## Target volume per atom among crystals that contain arsenic

The question is which of 16 crystals that contain arsenic reaches a volume per atom of 14.7 Å³, within 0.7 Å³. I compute the candidates one by one with PBE in GPAW.

Each candidate's mean atomic mass is known beforehand and appears below.

```
candidate,mean atomic mass (u)
Cu2As2TeSe2S3 (Cm),66
AlIn3SbAs3 (Amm2),90
Cu2As (P4/nmm),67
ZnGeAs2 (I-42d),72
Al6SbAs4P (Cm),51
AlGa2As2N (Imm2),55
Nb2GaAsS4 (P-3m1),57
Nb6AsP5 (Cm),66
Fe2As (P4/nmm),62
AlTlAsP (P3m1),84
BaIn2As2 (P6_3/mmc),103
La2Be3As2P2 (Amm2),57
Ga2BiAs (P3m1),106
AlAsO3 (R3m),30
Ga4As3P (Pc),67
GaBSbAs (P3m1),69
```

For crystals that contain arsenic, a higher mean atomic mass has mostly gone with a larger volume per atom in earlier results, and this guided my choice. For Fe2As, the first candidate, I get 13.1 Å³. The last result falls short, so I turn to Cu2As, whose mean atomic mass of 67 u is higher. This gives 14.6 Å³. This crystal meets the target of 14.7 Å³, which ends the search.